Screening crystals that contain aluminium for a prescribed effective hole mass

A crystal with an effective hole mass of 3.77 mₑ, within 0.04 mₑ, is sought among 12 crystals that contain aluminium. One candidate at a time is calculated with revPBE+D3(BJ) in CP2K 2026.2.

We list the minimum direct gap of the candidates in the table below. The values are taken from earlier calculations.

```
candidate,structure,minimum direct gap (eV)
Al3Ga2As3P2,Imm2,1.47
AlGa2InS6,R3,1.34
Al2InSb2As,P3m1,0.48
GaAlN2,R3m,2.83
Al2AsP,R3m,2.31
GaAlP2,R3m,2.07
Al2AsP,P3m1,2.09
Al2O3,C2/m,5.13
AlInS3,Cm,1.84
Li2AlGaO4,C2/m,5.08
Al3Ga2As5,I-4m2,1.33
Al3B2As3P2,Imm2,0.38
```

For crystals that contain aluminium, earlier results link the minimum direct gap to the effective hole mass. Those with a larger minimum direct gap mostly have a larger effective hole mass. The search makes use of this trend.

For Li2AlGaO4, the first candidate, the effective hole mass is 1.16 mₑ. Too low a result calls for a larger minimum direct gap. The candidate Al2O3, at 5.13 eV, gives 3.77 mₑ. The result agrees with the target of 3.77 mₑ within the tolerance. This crystal is the one looked for.